The aim is to find, among 14 crystals that contain tin, a crystal whose volume per atom is within 0.7 Å³ of 14.4 Å³. Each candidate is calculated in turn with PBE in the unnamed code.

The table gives the known mean atomic mass of each candidate.

```
candidate   structure  mean atomic mass (u)
SnPb5Se6        P-3m1                135.71
GeSnTe3        P6/mmm                114.83
Sn4Se           Fd-3m                110.76
Sn3PbS4         Pm-3m                 86.45
Mn3Sn        P6_3/mmc                 70.88
Hf2SnTe6        P-31m                137.92
Sn4As           Pm-3m                109.95
AlSn            Fd-3m                 72.85
CoSn         P6_3/mmc                 88.82
NaSnS3           R-3c                 47.58
Sn3O2            R-3c                 77.63
Cu2Sn           P-3m1                 81.93
LiSnF3            R3m                 36.53
Zr2CdSnTe4      I-42m                115.50
```

Previous results for crystals that contain tin link a higher mean atomic mass mostly to a larger volume per atom, and the choice is based on this.

1. First, SnPb5Se6 is calculated, giving 29.7 Å³.
2. Being too high, the result calls for a lower mean atomic mass. AlSn, with 72.85 u, gives 23.1 Å³.
3. Since the result is too high, we turn to a lower mean atomic mass and take LiSnF3 (36.53 u). It gives 14.6 Å³.

The search therefore ends here, with this crystal as the one sought.